The task is set for WMoSe4 (single layer). At which share of Se replaced by S does its effective electron mass come to 0.526 mₑ, within 0.004 mₑ? Calculations with GFN1-xTB in tblite are used to answer this. The runs are limited to 0, 25, 50, 75 and 100 %.

The starting point is 25 %. There, 0.580 mₑ is found. This result is too high. To find the direction, a second run is needed. At 75 %, it gives 0.528 mₑ. The target of 0.526 mₑ is therefore reached within the tolerance. The search stops here.